# Adjustment of the minimum direct gap of Ga2O3 (R-3c) by strain along [11-20] under uniaxial stress

This entry records the search for the strain along [11-20] under uniaxial stress at which the minimum direct gap of Ga2O3 (R-3c) reaches 2.853 eV, within 0.010 eV. Each run is a PBEsol calculation performed in VASP 6.6.1. Calculations are available only at the following settings: -2.4, -1.2, 0, +1.2 and +2.4 %.

The first run, at 0 %, gives 2.937 eV. As the result exceeds the target and the direction of change is not yet known, a further run follows at -2.4 %, giving 2.954 eV. Since the value moved away from the target, the next setting, +1.2 %, is chosen on the other side. The result is 2.849 eV. The deviation from the target is within the tolerance, and the search stops here. By interpolation between the results, the setting for exactly 2.853 eV is estimated at about +1.15 %.